For AlGa2As3 (I-4m2), the aim is to find the biaxial strain in the (001) plane at which the maximum zone-centre phonon frequency without LO shift comes to 317 cm⁻¹, within 2 cm⁻¹, using GFN1-xTB calculations in tblite 0.8.0. Only the settings -2.4, -1.2, 0, +1.2 and +2.4 % were available for the runs.

At −1.2 %, the first run yields 343 cm⁻¹. The value is too high. Which way to move is not yet known from one run, so +1.2 % is tried next and gives 326 cm⁻¹. Drawing a straight line through the last two results puts the target at about +2.5 %, so the next run is at +2.4 %, the nearest setting available. It gives 317 cm⁻¹. With this value inside the tolerance, the search is complete after three runs.